Target density of TiTaC2 (C2/m): determination of the strain along [001] under uniaxial stress

Calculations with PBEsol in GPAW determine the strain along [001] under uniaxial stress at which the density of TiTaC2 (C2/m) comes to 9.910 g/cm³, within 0.008 g/cm³. Calculations are available only at 0, +0.75, +1.5 and +2.25 %.

At 0 %, the first result is 10.011 g/cm³. The current value is too high. It is known that stretching a crystal usually lowers its density, so the search moves to +0.75 % and obtains 9.968 g/cm³. The last two runs, joined by a straight line, reach the target at about +1.76 %. The run at +1.5 %, the nearest setting, yields 9.925 g/cm³. Not far enough yet. Continuing to +2.25 % gives 9.883 g/cm³. Between the neighbouring settings +1.5 % and +2.25 %, the results pass the target 9.910 g/cm³ without either coming within the tolerance. Setting +1.5 % comes closest, with 9.925 g/cm³. By linear interpolation the target would be reached at about +1.77 %.